Finding the biaxial strain in the (001) plane that gives CoNi5 (C2/m) the wanted density of states near the Fermi level

The question here is at which biaxial strain in the (001) plane the density of states near the Fermi level of CoNi5 (C2/m) reaches 1.334 states/eV per atom, within 0.004 states/eV per atom. I answer it with calculations using optB88-vdW in SIESTA 5.4.2. The crystal structures had been relaxed with PBEsol before these calculations. Runs are possible only at the following settings: -2, -1, 0, +1 and +2 %.

I start at 0 %, which gives 1.290 states/eV per atom.

That is too low. With one run it is not yet clear which way to go, so a second run is made at −1 %. It gives 1.269 states/eV per atom.

A straight line through the last two runs reaches the target at about +2.1 %. The nearest available setting is +2 %, which gives 1.333 states/eV per atom.

The target of 1.334 states/eV per atom is now met within the tolerance, so the search ends after three runs.